### Search among crystals of space group Pmm2 that contain germanium for a target bulk modulus

Among 9 crystals of space group Pmm2 that contain germanium, the search looks for a bulk modulus of 125 GPa, allowing 3 GPa. Each candidate is calculated separately with PET-OMAD-S in UPET.

Previous calculations provide the following formation energy for the candidates.

```
candidate    formation energy (eV/atom)
GaCu6Ge                          -0.084
Ta2SiGe                          -0.273
CdAg5Ge2                          0.057
HfTi3Si2Ge2                      -0.544
Ge5Sn7                            0.044
Si5GeSn2                          0.087
TiVGe2                           -0.358
GePb6C5                           1.338
ZrNbSiGe                         -0.505
```

For crystals of space group Pmm2 that contain germanium, earlier results link a higher formation energy to a lower bulk modulus in most cases. Candidates are chosen with this in mind.

The search starts with Ge5Sn7, which gives 47 GPa. The result falls short of the target. Next comes HfTi3Si2Ge2, whose formation energy is lower at -0.544 eV/atom. Result: 126 GPa. This crystal is the one sought, and the search stops after two runs.